**Screening crystals that contain zirconium by elastic constant C11**

The aim is to find, among 14 crystals that contain zirconium, one with an elastic constant C11 of 262.24 GPa, within 10.00 GPa. Candidates are calculated one by one with MACE-MPA-0 in MACE.

Earlier calculations give the volume per atom of each candidate:

| candidate | volume per atom (Å³) |
|---|---|
| ZrHfN2O (I4mm) | 17.8 |
| ZrHf2Cr2N5 (R3m) | 10.6 |
| Zr3N4 (Fd-3m) | 13.8 |
| ZrHfO4 (R-3m) | 11.2 |
| ZrHfB2 (P4/mmm) | 14.6 |
| ZrHfV2N4 (P4/mmm) | 10.6 |
| Ba3ZrSn2O9 (P-3m1) | 14.9 |
| ZrHfSiGeSe8 (I-4) | 23.0 |
| ZrHfCN (P-6m2) | 12.5 |
| Zr2Hf2GeO10 (R-3m) | 10.8 |
| ZrAlN (P31m) | 13.4 |
| ZrCr2 (cubic Laves) | 15.4 |
| Zr2HfCN2 (I4/mmm) | 12.3 |
| ZrCu2Ag (Heusler) | 16.1 |

The choice is guided by earlier results for crystals that contain zirconium: where the volume per atom is larger, the elastic constant C11 is mostly lower.

The first candidate is ZrHfN2O, with an elastic constant C11 of 147.74 GPa.

The last result is too low. A smaller volume per atom points to Ba3ZrSn2O9 (14.9 Å³), which gives 244.34 GPa.

Linear estimate: a volume per atom of about 14.4 Å³. Nearest remaining candidate: ZrHfB2, at 14.6 Å³. Result: 259.98 GPa.

A match. Search finished after three runs.